Among 13 films with (001) faces, one is sought whose surface energy is 1.69 J/m² within 0.08 J/m². Calculations with PBEsol in GPAW are run on one candidate after another.

Earlier calculations give the mean nearest-neighbour distance for each candidate:

| candidate | crystal structure | film | mean nearest-neighbour distance (Å) |
|---|---|---|---|
| Al4Ga(001) | C2/m | 6.1 Å | 2.79 |
| BaCl2(001) | Pnma | 14.0 Å | 3.04 |
| GaAu(001) | Pnma | 6.3 Å | 2.59 |
| KI(001) | rock salt | 10.5 Å | 3.47 |
| MgF2(001) | rutile | 13.7 Å | 1.95 |
| TiMo2Si6(001) | C222 | 19.4 Å | 2.51 |
| ZrTiSi4(001) | C2/m | 14.4 Å | 2.50 |
| Li9Al4(001) | P-1 | 10.3 Å | 2.70 |
| PtRu2(001) | Immm | 16.3 Å | 2.63 |
| YS(001) | rock salt | 10.9 Å | 2.69 |
| CsSi(001) | Cmcm | 7.8 Å | 2.99 |
| Ta2NbSi3Ge3(001) | C2 | 13.3 Å | 2.56 |
| MgZr2O5(001) | Cmcm | 5.2 Å | 1.93 |

For films with (001) faces, the mean nearest-neighbour distance and the surface energy have mostly moved in opposite directions in earlier results. So we pick candidates with that in mind.

The search opens with MgF2(001), whose surface energy is 1.03 J/m². Since the result is too low, we turn to MgZr2O5(001), which has a smaller mean nearest-neighbour distance (1.93 Å). It gives 1.69 J/m². That fits the target of 1.69 J/m². The crystal is found after two runs.